**Which of the crystals of space group C2/m that contain oxygen has the wanted mean nearest-neighbour distance**

Question: which of 16 crystals of space group C2/m that contain oxygen has a mean nearest-neighbour distance of 1.909 Å, within 0.010 Å? The mean nearest-neighbour distance is calculated with r2SCAN in the unnamed plane-wave code, one candidate at a time.

The mean atomic mass of each candidate is already known:

```
candidate    mean atomic mass (u)
ScGa4In3O12                    43
MgTiO3                         24
SiGeO4                         27
Sc2Ge2O7                       32
Li2AlGaO4                      22
V3IrO8                         39
Ce3SnO8                        56
Y2Hf2O7                        59
TiO2                           27
KZr2BiO6                       53
LiInO                          46
NaBiO3                         56
NaFeO2                         28
Y2Si2O7                        31
Cu2Ag2TeO6                     51
Sr4TaRhO8                      54
```

Among crystals of space group C2/m that contain oxygen, those with a higher mean atomic mass mostly have a larger mean nearest-neighbour distance. The search uses this.

1. Run 1 is Y2Si2O7. Its mean nearest-neighbour distance comes out as 1.740 Å.
2. Too low, so the search moves to a higher mean atomic mass. LiInO has 46 u and gives 2.013 Å.
3. The last two results, joined by a straight line, point to a mean atomic mass of about 40 u. V3IrO8, at 39 u, is the closest left. It gives 1.908 Å.

This crystal meets the target. Done.